ZrHfAl4C5 (R3m): finding the biaxial strain in the (0001) plane that gives the wanted volume per atom

Aim: find the biaxial strain in the (0001) plane at which ZrHfAl4C5 (R3m) has a volume per atom of 11.660 Å³, within 0.030 Å³. The runs use PBEsol in VASP. The set-up allows -1.5, -0.75, 0, +0.75 and +1.5 % only, so any answer has to come from one of these.

First run at 0 %: 11.795 Å³. Because stretching a crystal usually gives it more volume, and the current value is too high, -1.5 % is the setting to try next. It gives 11.522 Å³. On a straight line through the last two results, the target would lie at about -0.74 %. The nearest setting to hand is -0.75 %. It gives 11.659 Å³. This meets the target of 11.660 Å³ to within the tolerance, and the search ends.

Table of runs below, listed in the order they were carried out.

| strain (%) | volume per atom (Å³) |
|---|---|
| 0 | 11.795 |
| -1.5 | 11.522 |
| -0.75 | 11.659 |